We want to find the pressure at which TiRuBi2O6 (R-3m) has a volume per atom of 12.514 Å³, allowing a tolerance of 0.030 Å³. The calculations use r2SCAN in VASP. We were able to run the calculations at 0, 1.5, 3, 4.5 and 6 GPa, and at no other settings.

We begin at 1.5 GPa, which yields 12.670 Å³.
With the value too high, the choice of the next setting follows from the fact that pressure lowers the volume per atom. Accordingly, 3 GPa is tried next, and it yields 12.524 Å³.
The result is close enough to the target of 12.514 Å³, and the search stops after two runs.